Which of 10 crystals of three elements has a Debye temperature of 227.0 K, within 8.0 K? The Debye temperature is calculated with SevenNet-l3i5 in SevenNet, one candidate at a time.

Previous calculations provide the following volume per atom for the candidates.

| candidate | volume per atom (Å³) |
|---|---|
| LaAs3O9 (C222_1) | 16.246 |
| Al8Co3Ir5 (Pmmm) | 12.878 |
| MnCoNi6 (Pmm2) | 10.954 |
| CdSnN2 (P3m1) | 16.444 |
| Ba4SO3 (Cmce) | 24.759 |
| ZrPtGe (half-Heusler) | 19.961 |
| Mg2GaNi3 (R-3m) | 13.926 |
| Ba2AlAs (Amm2) | 34.782 |
| In4Sb3P (P-4m2) | 33.951 |
| Al3GaSe6 (R-3) | 22.181 |

The search is guided by earlier results for crystals of three elements, in which a larger volume per atom mostly came with a lower Debye temperature.

For Mg2GaNi3, the first candidate, the Debye temperature is 378.0 K. The result exceeds the target. Next comes Ba4SO3, whose volume per atom is larger at 24.759 Å³. Result: 227.5 K. With this result inside the tolerance, the crystal is identified and the search is complete after two runs.